Which of 11 crystals that contain aluminium has an effective hole mass of 0.48 mₑ, within 0.02 mₑ? To answer this, the effective hole mass was calculated one candidate at a time using HSE06 in VASP 6.6.1. The following table summarises the band gap of each candidate as known from earlier calculations.

| candidate | structure | band gap (eV) |
|---|---|---|
| AlN | wurtzite | 5.64 |
| AlIn2Si3C3N3 | P31m | 3.38 |
| Al2InSi3C3N3 | P31m | 4.10 |
| NbAlPb2O6 | Fm-3m | 3.67 |
| Mg2ZnAl3Sb3Te3 | Cm | 2.15 |
| AlHgSbSe | R3m | 0.53 |
| AlCuS2 | R-3m | 2.55 |
| ScAlO3 | R3c | 6.68 |
| YAlO3 | cubic perovskite | 4.41 |
| Al5InP6 | P3m1 | 2.09 |
| LiAlCd2Te4 | I-42m | 2.39 |

Earlier results for crystals that contain aluminium show that those with a larger band gap mostly also have a larger effective hole mass, and this trend was used to guide the choice of candidates. I started with Al2InSi3C3N3, and its effective hole mass comes out as 0.69 mₑ. As this is too high, a crystal with a smaller band gap was needed, so LiAlCd2Te4 (band gap of 2.39 eV) came next and gave 0.35 mₑ. A linear estimate from the last two results places the target near a band gap of 3.04 eV. Among the candidates left, AlIn2Si3C3N3 is closest at 3.38 eV, and its result is 0.49 mₑ. This meets the target of 0.48 mₑ within the tolerance, so the search ends with this crystal after three runs.